### Finding a wanted electron affinity among films with (11-20) faces

The task is to find, among 13 films with (11-20) faces, one with an electron affinity of 3.733 eV, to within 0.040 eV. Each candidate needs its own PBE calculation in GPAW with local orbitals. For each candidate we already know the band gap from previous calculations, as the table shows.

| candidate | crystal structure | film | band gap (eV) |
|---|---|---|---|
| Si5Sn(11-20) | P3m1 | 6.0 Å, H-capped | 1.560 |
| Ga2BiSb(11-20) | R3m | 4.5 Å | 0.853 |
| AlInSbP(11-20) | P3m1 | 6.4 Å | 0.345 |
| GeSnTeS(11-20) | R3m | 6.3 Å | 0.710 |
| GaAs(11-20) | wurtzite | 6.1 Å | 0.932 |
| Mg2PBr(11-20) | R3m | 8.5 Å | 1.171 |
| AlBN2(11-20) | R3m | 4.3 Å | 0.958 |
| GaSb(11-20) | wurtzite | 8.8 Å | 1.010 |
| MgPbTeSe(11-20) | R3m | 6.4 Å | 0.737 |
| AlInAsP(11-20) | R3m | 6.2 Å | 0.502 |
| GaCuSeS(11-20) | P3m1 | 5.9 Å | 0.665 |
| ScAgS2(11-20) | R3m | 5.6 Å | 1.562 |
| Al2AsP(11-20) | P3m1 | 4.0 Å | 2.108 |

The choice follows a trend from earlier results for films with (11-20) faces. Where the band gap is larger, the electron affinity is mostly smaller. You start with Si5Sn(11-20), which gives 3.220 eV. Too low, so you choose GaAs(11-20), whose band gap is smaller at 0.932 eV. The calculation gives 4.285 eV. A straight line through the two latest results reaches the target at a band gap of about 1.257 eV. The best match left is Mg2PBr(11-20) (1.171 eV), and it yields 4.111 eV. After three runs, the search stops. The results and the search rule put the band gap of the wanted crystal between 1.171 eV and 1.560 eV. No untried candidate falls in this window, so the search returns no crystal. Of all results, Mg2PBr(11-20) comes closest, with 4.111 eV.